We look for the pressure that brings the minimum optical phonon frequency of AlBN2 (P3m1) to 158.55 cm⁻¹, allowing a deviation of 0.80 cm⁻¹. The runs are PBE calculations carried out in VASP. Here the available settings are 0, 5, 10 and 20 GPa, and results exist for no others.

We begin at 0 GPa and obtain 161.88 cm⁻¹.

We started at one end of the available settings, and the value there is too high. Only the settings on the opposite side can help, so the next run uses 5 GPa and yields 158.64 cm⁻¹.

This meets the target of 158.55 cm⁻¹ within the tolerance, which ends the search.